Among 8 crystals of space group I4/mmm that contain chlorine, one with an elastic constant C33 of 42.3 GPa, to within 2.0 GPa, is sought. Each candidate is calculated in turn with PBEsol in VASP.

Earlier calculations give the formation energy for every candidate, as listed below.

| candidate | formation energy (eV/atom) |
|---|---|
| Li3Cl2F | −2.155 |
| K2CdCl4 | −1.605 |
| K2Na3Cl5 | −1.866 |
| Ag3BrCl2 | −0.401 |
| Mg3H2Cl4 | −1.200 |
| Ag3Cl2F | −0.569 |
| K3BrCl2 | −1.933 |
| Cs2SnBr4Cl2 | −1.471 |

Earlier results for crystals of space group I4/mmm that contain chlorine show that those with a higher formation energy mostly have a higher elastic constant C33. This trend guided the choice of candidates.

Mg3H2Cl4 comes first and gives an elastic constant C33 of 67.5 GPa. With the value too high, the next candidate is K2Na3Cl5, with a lower formation energy (−1.866 eV/atom). It yields 50.6 GPa. Too high, so the search moves to a lower formation energy. Li3Cl2F, with −2.155 eV/atom, gives 34.6 GPa. A straight line through the last two points suggests a formation energy of about −2.016 eV/atom, so K3BrCl2, with −1.933 eV/atom, is next. It gives 41.0 GPa. This is the crystal sought. The search took four runs.